The goal is a mean nearest-neighbour distance of 2.870 Å, within 0.040 Å. The candidates are 11 crystals of three elements. We calculate them one after the other with LDA, using SIESTA. For every candidate, the mean atomic mass is known in advance. Here it is.

```
candidate,structure,mean atomic mass (u)
Rb3AuGe4,Pmmn,92.99
W2Se3S,P-6m2,106.11
ZnPbSe2,I4/mcm,107.63
LiSn2As2,R-3m,78.84
KYSe2,R-3m,71.49
Si2SnO6,C222,30.10
LiCu2F4,spinel,30.00
Li2InAg,F-43m,59.14
InAgAu,R3m,139.89
SnSeS,P3m1,76.58
Sc2AlN3,P-3m1,26.49
```

We use a trend from earlier results. In crystals of three elements, a higher mean atomic mass usually comes with a larger mean nearest-neighbour distance.

1. The first candidate is LiSn2As2. The calculation gives 2.712 Å.
2. Too low. We move to a higher mean atomic mass and choose W2Se3S, whose mean atomic mass is 106.11 u. The result is 2.488 Å.
3. The rule of thumb fails for W2Se3S. Its result moved away from the target. So the mean atomic mass alone does not decide it. We go on. Since the result falls short of the target, the next candidate should have a higher mean atomic mass. InAgAu is chosen (139.89 u), and 2.853 Å is obtained.

This is the crystal we were looking for.